## A target formation energy among crystals that contain magnesium

To find a crystal with a formation energy of −0.584 eV/atom, within 0.080 eV/atom, among 12 crystals that contain magnesium, we calculate the formation energy of the candidates one by one, with r2SCAN in the unnamed plane-wave code.

From earlier calculations we already know the volume per atom of every candidate. They are collected here.

| candidate | structure | volume per atom (Å³) |
|---|---|---|
| MgTeH2O5 | C2/c | 11.86 |
| Mg2SnPbS4 | Cmmm | 22.12 |
| MgZnCd2Te4 | Pm | 33.14 |
| MgS | P6_3mc | 22.69 |
| Mg6Si2B | P-62m | 17.62 |
| MgCuO2 | Amm2 | 10.79 |
| MgGa2Te3Se | P1 | 30.89 |
| BaMg2Ge2 | I4/mmm | 24.74 |
| CaMgSn2O6 | R3 | 12.24 |
| CaMg2ZnCd2O6 | Cm | 14.07 |
| Mg2SiPb | P6_3/mmc | 24.64 |
| La2MgTlAg4 | P4/mmm | 23.77 |

For crystals that contain magnesium, earlier results suggest that where the volume per atom is larger, the formation energy is mostly higher as well. That points us toward the next candidate. The search begins with Mg2SnPbS4, whose formation energy turns out to be −0.964 eV/atom. The value falls short, so we go to BaMg2Ge2, whose volume per atom of 24.74 Å³ is larger. We obtain −0.556 eV/atom. That matches the target of −0.584 eV/atom, so this crystal is the one sought.